The question is which pressure brings the mean nearest-neighbour distance of CdPbS2 (P3m1) to 2.604 Å, within 0.005 Å. It is answered with SevenNet-l3i5 in SevenNet. The data set covers 0, 1.5, 3 and 4.5 GPa and no other settings.

Run 1 is at 0 GPa. The result is 2.648 Å. So far the result is too high. We know that pressure usually brings the atoms closer together. This points to 3 GPa, which gives 2.590 Å.

The runs at 0 GPa and 3 GPa are on either side of the target. A run at 1.5 GPa in between gives 2.617 Å. No available setting works. 1.5 GPa gives a result on one side of 2.604 Å and 3 GPa on the other. They are neighbours. Both miss the tolerance. The nearest result is 2.617 Å, from 1.5 GPa. Interpolating between the two gives about 2.2 GPa.